To find the pressure at which Hf3Ti5Si8 (Pmm2) has a density of 6.924 g/cm³ (within 0.050 g/cm³), I ran a series of PBEsol calculations in VASP 6.6.1. Calculations can only be run at the following settings: 0, 5, 10 and 20 GPa.

At 0 GPa, the calculation gives 6.701 g/cm³. At this point the result is too low. It is known that pressure raises the density, so the search moves to 5 GPa. This gives 6.951 g/cm³. This agrees with 6.924 g/cm³ within the tolerance, so no further runs are needed.